Our question is simple to state: what strain along [0001] under uniaxial stress brings the mean nearest-neighbour distance of Al2Ga3As4P (R3m) to 2.4323 Å, to within 0.0010 Å? Calculations with GFN1-xTB in tblite will tell us. Runs are available at -2, -1, 0, +1 and +2 % and at no other settings.

To begin, we try 0 %. The result is 2.4404 Å.

The result is too high, and stretching a crystal usually moves its atoms apart. Following that, we choose -1 % for the next run and obtain 2.4319 Å.

That result is close enough to 2.4323 Å, and we can stop.